Choice of biaxial strain in the (001) plane for a target volume per atom in SrCaTaGaO6 (I-4)

The task in this entry is to find the biaxial strain in the (001) plane at which the volume per atom of SrCaTaGaO6 (I-4) comes to 12.710 Å³, with a tolerance of 0.030 Å³. I use MACE-MPA-0 in MACE. For this question I am restricted to runs at 0, +1.2, +2.4 and +3.6 %.

The first run, at 0 %, gives 12.348 Å³. So far the result is too low. It is known that stretching a crystal usually gives it more volume. This points me to +2.4 %, and that run gives 12.708 Å³. The result falls inside the tolerance, and I stop the search at this point.